Target: an effective electron mass of 0.724 mₑ, within 0.030 mₑ, among 13 crystals of space group C2. Candidates are calculated one at a time with PBEsol in the unnamed plane-wave code. The band gap of each candidate is known from earlier calculations:

```json
[
  {"candidate": "La2TaNbS8", "band gap (eV)": 0.417},
  {"candidate": "Zn3SiGe2P6", "band gap (eV)": 0.316},
  {"candidate": "Cd2SiGeAs2P2", "band gap (eV)": 0.747},
  {"candidate": "Al3InSb2As2", "band gap (eV)": 1.038},
  {"candidate": "Ga3InB2P6", "band gap (eV)": 0.890},
  {"candidate": "Al2Ag2Se3S", "band gap (eV)": 1.265},
  {"candidate": "Mg3ZnHg2O6", "band gap (eV)": 0.358},
  {"candidate": "ScInSi2O7", "band gap (eV)": 3.610},
  {"candidate": "Be2Cd2Te3Se", "band gap (eV)": 1.542},
  {"candidate": "Cd3Cu2Sn3O8", "band gap (eV)": 0.390},
  {"candidate": "Hf3GeO8", "band gap (eV)": 4.610},
  {"candidate": "Si3SnO8", "band gap (eV)": 3.543},
  {"candidate": "Li4GeCO6", "band gap (eV)": 4.206}
]
```

Among crystals of space group C2, a larger band gap mostly goes with a larger effective electron mass, according to earlier results. The search uses this. The first candidate is Mg3ZnHg2O6, with an effective electron mass of 0.128 mₑ. The value is too low. Si3SnO8, with a larger band gap of 3.543 eV, comes next and gives 0.749 mₑ. This crystal satisfies the search for 0.724 mₑ. Total: two runs.